For AlGaSbAs (P3m1), the pressure was varied to bring the density to 4.87 g/cm³, within 0.01 g/cm³. Each run was a MACE-MPA-0 calculation in MACE. The only settings at which runs could be carried out were 0, 1, 2 and 4 GPa.

The first run, at 0 GPa, gave 4.60 g/cm³. At this point the value was too low. From physics, pressure raises the density. Following this, 1 GPa was run next and gave 4.67 g/cm³. A straight line through the last two runs reached the target at about 3.9 GPa. The nearest available setting was 4 GPa, which gave 4.87 g/cm³. This was within the tolerance of the target, so the search ended.

The runs were recorded in the table below in the same order as they were made.

```json
[
  {"pressure (GPa)": 0, "density (g/cm³)": 4.60},
  {"pressure (GPa)": 1, "density (g/cm³)": 4.67},
  {"pressure (GPa)": 4, "density (g/cm³)": 4.87}
]
```